### Finding the pressure at which Pt3Sn (Cu3Au type) reaches a target density

The task is to find the pressure at which Pt3Sn (Cu3Au type) has a density of 18.307 g/cm³, to within 0.020 g/cm³. Each run uses r2SCAN in VASP 6.6.1. Runs can only be done at 0, 2, 4 and 6 GPa. Nothing in between is available.

We start at 0 GPa and obtain 17.867 g/cm³.
So far the result is too low. It is known that pressure raises the density. This points to 4 GPa as the next setting, and it gives 18.175 g/cm³.
A straight line through the last two runs reaches the target at about 5.7 GPa. The nearest available setting is 6 GPa, which gives 18.321 g/cm³.
This lies within the tolerance, and the search ends.

Each run described in this section is given in the table, ordered by when it was made.

| pressure (GPa) | density (g/cm³) |
|---|---|
| 0 | 17.867 |
| 4 | 18.175 |
| 6 | 18.321 |